**Which pressure puts the mean nearest-neighbour distance of Ta3V3GaGe (R3) where I want it**

Target for Ta3V3GaGe (R3): a mean nearest-neighbour distance of 2.5090 Å, within 0.0040 Å. I change the pressure and calculate each setting with PBEsol in VASP. The settings open to me are 0, 5, 10 and 20 GPa, and nothing else.

Run 1 at 0 GPa: 2.5286 Å. Result is too high. From physics, pressure usually brings the atoms closer together. Next I ran 10 GPa, and it gave 2.4858 Å.

Drawing a straight line through the last two points puts the target near 4.6 GPa. At 5 GPa, the nearest available, the result is 2.5063 Å. Close enough to 2.5090 Å. Search done.